Screening crystals that contain indium by band gap

The task: among 10 crystals that contain indium, find one with a band gap of 3.2 eV, within 0.1 eV. Each candidate is calculated in turn with HSE06 in the unnamed plane-wave code. Before these calculations, the crystal structures had been relaxed with another method, PBEsol. Known beforehand is the mean atomic mass of each candidate:

```
candidate,structure,mean atomic mass (u)
Al2GaInSbAs3,Cm,73.1
ScAl2InN4,P-42m,33.7
GaInAsN,R3m,68.4
In2O3,Pnma,55.5
Ga2In4Sb5N,P3m1,101.8
Ca2In2O5,Pmm2,43.3
LaIn2N3,P-3m1,68.4
Al3In2P5,Imm2,46.5
Al3Ga2InAs2P4,P1,50.7
AlGaInSb3,Imm2,96.1
```

A rule from earlier results applies to crystals that contain indium. Those with a higher mean atomic mass mostly have a smaller band gap. So the mean atomic mass guides the choice.

We start with LaIn2N3. The result is 1.3 eV.

That is too low. So a crystal with a lower mean atomic mass comes next: ScAl2InN4, whose mean atomic mass is 33.7 u. It gives 3.6 eV.

Next comes a linear estimate: a mean atomic mass of about 39.7 u. That points to Ca2In2O5, whose mean atomic mass is 43.3 u. It gives 2.7 eV.

After three runs, no match has turned up. The guiding rule, together with these results, places the wanted mean atomic mass between 33.7 u and 43.3 u. No candidate left to try lies inside that window. Of all the crystals computed, ScAl2InN4 came nearest, with 3.6 eV.